# On the share of Se replaced by S required for a specified Debye temperature in MgSe (zinc blende)

At which share of Se replaced by S does the Debye temperature of MgSe (zinc blende) come to 382.4 K, within a tolerance of 6.0 K? Calculations with HSE06, carried out in VASP, are used to answer this. Runs were possible at 0, 25, 50 and 100 % only, and the discussion below is confined to these settings.

The search begins at 25 %, where the result is 281.7 K. Because the value is too low and one run does not show which way to move, a second setting, 0 %, is tried. The result there is 261.4 K. As the last step proved to be in the wrong direction, the search turns to 100 %, on the other side, where the value is 380.0 K. The deviation from the target is within the tolerance. The search is accordingly complete after three runs.